The goal was to find, among 13 crystals of space group I4/mmm that contain oxygen, a crystal with a density of 5.3 g/cm³, give or take 0.3 g/cm³. Candidates were calculated one by one with PBEsol in VASP.

The table gives the mean atomic mass of each candidate, known in advance.

<table>
<tr><th>candidate</th><th>mean atomic mass (u)</th></tr>
<tr><td>SiO2</td><td>20.03</td></tr>
<tr><td>HfSn2O6</td><td>56.88</td></tr>
<tr><td>SnO2</td><td>50.24</td></tr>
<tr><td>Ba3Mo2O7</td><td>59.66</td></tr>
<tr><td>Y2NiO4</td><td>42.93</td></tr>
<tr><td>Y2AgO4</td><td>49.95</td></tr>
<tr><td>Sr2RuO4</td><td>48.62</td></tr>
<tr><td>Eu2CuO4</td><td>61.64</td></tr>
<tr><td>Sr5Se4O</td><td>77.00</td></tr>
<tr><td>GeO2</td><td>34.88</td></tr>
<tr><td>Pb3SeO2</td><td>122.09</td></tr>
<tr><td>Ba4CoCuHg2O8</td><td>75.06</td></tr>
<tr><td>NbVGa2Pb4O12</td><td>65.20</td></tr>
</table>

The choice of candidates drew on a pattern seen earlier in crystals of space group I4/mmm that contain oxygen: where the mean atomic mass was higher, the density was mostly higher as well.

First came Pb3SeO2, and its density turned out to be 9.4 g/cm³. Too high, and the search moved to a lower mean atomic mass, choosing Ba4CoCuHg2O8 (75.06 u), which gave 7.0 g/cm³. According to a linear estimate, the target corresponded to a mean atomic mass of about 41.75 u. The best match left was Y2NiO4, at 42.93 u, giving 6.0 g/cm³. The last two points, on a straight line, placed the target at a mean atomic mass of about 20.44 u. Among those left, SiO2 with 20.03 u came closest. Its result was 1.9 g/cm³. Joining the last two results with a straight line suggested a mean atomic mass near 39.02 u. GeO2, at 34.88 u, was the nearest remaining choice and gave 2.7 g/cm³. That was where the search stopped. Both the earlier results and the guiding rule pointed to a mean atomic mass between 34.88 u and 42.93 u, but none of the remaining candidates sat in that window. Y2NiO4 had come closest, at 6.0 g/cm³.